The question is at which pressure the lattice parameter c of Pd6Si2Ge (P-6) reaches 3.5341 Å, within 0.0060 Å. Calculations with SevenNet-0 in SevenNet 0.13.0 answer it. Runs are possible only at the following settings: 0, 3, 6 and 9 GPa.

A first run at 0 GPa gives 3.6622 Å. The current value is too high. It is known that pressure usually shortens the lattice parameters. The next setting is chosen on that basis. The run uses 3 GPa. It gives 3.6199 Å. The last two results define a straight line. It meets the target near 9.1 GPa. The next run is at 9 GPa, the nearest available setting, and gives 3.5342 Å. The tolerance is met. The search concludes with three runs in total.